**Search over biaxial strain in the (0001) plane for the Fermi velocity of Y2C (R-3m)**

At which biaxial strain in the (0001) plane does the Fermi velocity of Y2C (R-3m) reach 1.97 ×10⁵ m/s, within 0.02 ×10⁵ m/s? Calculations with PBE in Quantum ESPRESSO 7.5 answer this. The data set covers 0, +1.5, +3 and +4.5 % and no other settings.

At 0 %, the first run gives 2.19 ×10⁵ m/s. At the end setting of the first run, the value was too high. So the search can only move one way. +1.5 % comes next, with a result of 2.07 ×10⁵ m/s.

By a straight line through the last two points, the target lies at about +2.7 %. Nearest setting: +3 %. Result: 1.96 ×10⁵ m/s. This is within the tolerance. The search ends here.